A screen of crystals that contain arsenic by bulk modulus

This brief searches 11 crystals that contain arsenic for one whose bulk modulus is 67.5 GPa, to within 0.5 GPa. Each candidate is calculated in turn with GFN1-xTB, using tblite.

For each candidate, the mean nearest-neighbour distance is already available from earlier calculations.

| candidate | structure | mean nearest-neighbour distance (Å) |
|---|---|---|
| Ga6SbAsP4 | Cm | 2.455 |
| Al5As4P | Cm | 2.395 |
| AlGa3TlAs5 | R3m | 2.496 |
| Ga2InAs2P | I-4m2 | 2.475 |
| Al5Ga2As7 | C2 | 2.427 |
| Ga6SbAs5 | P3m1 | 2.512 |
| Ga4SbAs5 | Cm | 2.493 |
| GaInAsP | P-4m2 | 2.490 |
| Ga7SbAs6 | I-4m2 | 2.514 |
| Al5InAsP5 | R3 | 2.406 |
| In6AsP5 | C222 | 2.588 |

Within crystals that contain arsenic, those with a larger mean nearest-neighbour distance have mostly shown a lower bulk modulus in earlier results, and this guides the search. Calculating AlGa3TlAs5 first gives a bulk modulus of 49.8 GPa. This is too low, so a crystal with a smaller mean nearest-neighbour distance is tried next: Al5As4P, whose mean nearest-neighbour distance is 2.395 Å. It gives 68.0 GPa. This is the crystal that was sought, and no further candidates need to be checked.